We sought the crystal among 10 films with (110) faces that contain phosphorus whose work function is 3.704 eV, within 0.050 eV. The work function was calculated for one candidate at a time with r2SCAN in the unnamed plane-wave code. The following table reports, for each candidate, the mean nearest-neighbour distance obtained in earlier calculations.

```
candidate	crystal structure	film	mean nearest-neighbour distance (Å)
Sr2SnBiP2(110)	P4mm	12.6 Å	2.69
LaIrP(110)	I4_1md	4.4 Å	2.46
ScAl2GaP4(110)	P4/mmm	5.2 Å	2.45
WP2(110)	C2/m	8.7 Å	2.37
Ti10Ta5Bi3P2(110)	–	12 Å, P at the surface	2.77
In3AsP2(110)	P4mm	11.3 Å	2.58
Au2PbP2(110)	Cmcm	12.7 Å	2.40
CuP2(110)	P2_1/c	10.6 Å	2.22
NbP(110)	I4_1md	4.7 Å	2.49
IrGeP(110)	Pmn2_1	10.1 Å	2.33
```

For films with (110) faces that contain phosphorus, earlier results indicate that the work function is mostly smaller where the mean nearest-neighbour distance is larger. The choice of candidates follows this trend.

1. The first candidate was CuP2(110), with a work function of 4.746 eV.
2. Since the value was above the target, we chose a crystal with a larger mean nearest-neighbour distance. The choice was NbP(110), at 2.49 Å, which gave 4.612 eV.
3. To lower the result, the next candidate needed a larger mean nearest-neighbour distance. Sr2SnBiP2(110), with 2.69 Å, gave 3.736 eV.

It is therefore the crystal that was looked for. The search required three runs.